Among 16 films with (11-20) faces, we look for one with an ionisation energy of 4.93 eV, within 0.06 eV, calculating the ionisation energy with r2SCAN in GPAW for one candidate at a time. For reference, the table below lists the band gap of each candidate, taken from earlier calculations.

| candidate | crystal structure | film | band gap (eV) |
|---|---|---|---|
| Cd2SeS(11-20) | P3m1 | 6.3 Å | 2.3 |
| AlGa2Sb3(11-20) | P3m1 | 4.4 Å | 1.4 |
| In2SbAs(11-20) | P3m1 | 8.9 Å | 1.2 |
| MgZnO2(11-20) | P-6m2 | 5.2 Å | 1.8 |
| SnPb2Te2Se(11-20) | P-3m1 | 4.4 Å | 1.3 |
| Na2PtC2(11-20) | P-3m1 | 6.8 Å | 0.2 |
| YAlO3(11-20) | R-3c | 5.3 Å | 4.6 |
| RbYS2(11-20) | R-3m | 4.1 Å | 3.5 |
| SiGe3(11-20) | R3m | 9.9 Å, H-capped | 1.2 |
| Si2Ge(11-20) | P3m1 | 7.8 Å, H-capped | 1.5 |
| NaYS2(11-20) | R-3m | 8.0 Å | 2.8 |
| CdHg2Te3(11-20) | P3m1 | 6.9 Å | 1.3 |
| AlBN2(11-20) | R3m | 4.3 Å | 1.6 |
| CsLuS2(11-20) | R-3m | 4.0 Å | 3.4 |
| AlInAsP(11-20) | P3m1 | 8.2 Å | 2.0 |
| MgHgTeSe(11-20) | R3m | 6.7 Å | 1.8 |

For films with (11-20) faces, earlier results indicate that the ionisation energy is mostly higher where the band gap is larger. We rely on this when choosing candidates.

For SiGe3(11-20), the first candidate, we obtain 4.56 eV. Being below the target, this calls for a candidate with a larger band gap. MgZnO2(11-20), at 1.8 eV, gives 4.96 eV. That result lies within the tolerance, which makes this crystal the one sought. The search took two runs in total.